The target is a mean nearest-neighbour distance of 2.145 Å for Ba2GeO4 (I4/mmm), within 0.001 Å. The setting to vary is strain along [001] under uniaxial stress. Each run uses HSE06 in the unnamed plane-wave code. The settings at which a calculation may be performed are restricted to -1, 0, +1 and +2 %.

A first calculation at +2 % gives 2.150 Å. So far the result was too high. It is known that stretching a crystal usually moves its atoms apart. That pointed to 0 % as the next setting. The run gave 2.145 Å. The target is 2.145 Å, and this is within the tolerance. We stop here.